For MoS2 (R3m), the biaxial strain in the (0001) plane is sought at which the electronic permittivity equals 12.92 within 0.02. The search uses PBE+D3(BJ) as implemented in VASP 6.6.1. Only the settings -1, -0.5, 0, +0.5 and +1 % are available for these runs.

The first run, at +0.5 %, gives 13.17. That is too high, but which way to go is not yet known from one run. A trial at +1 % gives 13.29.

The last two points, joined by a straight line, meet the target at around -0.54 %. Taking the nearest available setting, -0.5 %, the result is 12.97. The step helped but fell short, and so -1 %, beyond it, is tried next. It gives 12.89. The target of 12.92 falls between the results for -1 % and -0.5 %, two neighbouring settings, and outside the tolerance of both. The search therefore closes with no setting found. The nearest result is 12.89, from -1 %, and a straight-line estimate places the target at about -0.81 %.